Density of CdPbF4 (P4/mmm) as a function of strain along [110] under uniaxial stress

For CdPbF4 (P4/mmm), the strain along [110] under uniaxial stress is adjusted until the calculated density lies within 0.007 g/cm³ of 6.873 g/cm³. All runs use PBE in VASP. Calculations are available only at the following settings: -1.5, 0, +1.5 and +3 %.

The first run, at 0 %, gives 6.958 g/cm³.
The setting +1.5 % is chosen next, since the value so far is too high and stretching a crystal usually lowers its density. The calculation at +1.5 % gives 6.914 g/cm³.
A straight line through the last two runs reaches the target at about +2.9 %. The nearest available setting is +3 %, which gives 6.871 g/cm³.
The deviation from 6.873 g/cm³ is within the tolerance. The search is complete after three runs.